**Looking for the right band gap among crystals that contain nitrogen**

The task is to find, among 17 crystals that contain nitrogen, a crystal whose band gap is 1.78 eV within 0.10 eV. We use PBE+D3(BJ) in SIESTA and calculate one candidate after the other. All calculations start from structures relaxed beforehand with PBEsol.

We already know the mean atomic mass of all candidates. They are listed below.

```
candidate          mean atomic mass (u)
Si3GeN4O2 (P1)                     24.5
GaAl3N4 (P3m1)                     25.8
Si3N4 (I-43d)                      20.0
Ge3N4 (Fd-3m)                      39.1
Si3Ge3N8 (C2)                      29.6
Si3N4 (P6_3/m)                     20.0
Si2N2O (Cmc2_1)                    20.0
Al2GaN3 (Cmc2_1)                   27.6
GaInN2 (P3m1)                      53.1
B5P4N (Cm)                         19.2
SiGeSnN4 (Pm)                      39.4
AlN (wurtzite)                     20.5
SiGeN2O (Cc)                       28.9
Si5GeN8 (Pm)                       23.2
Al2InN3 (Cmc2_1)                   35.1
GaAlN2 (P4/mmm)                    31.2
SiGeSnN4 (P2_1/m)                  39.4
```

We pick candidates with one trend in mind. In earlier results for crystals that contain nitrogen, a higher mean atomic mass mostly came with a smaller band gap.

1. Starting with Si2N2O, we get a band gap of 5.15 eV.
2. We need a lower result, which points to a higher mean atomic mass. SiGeSnN4 (Pm), with 39.4 u, gives 1.81 eV.

This lies within the tolerance of the target, so we have found our crystal.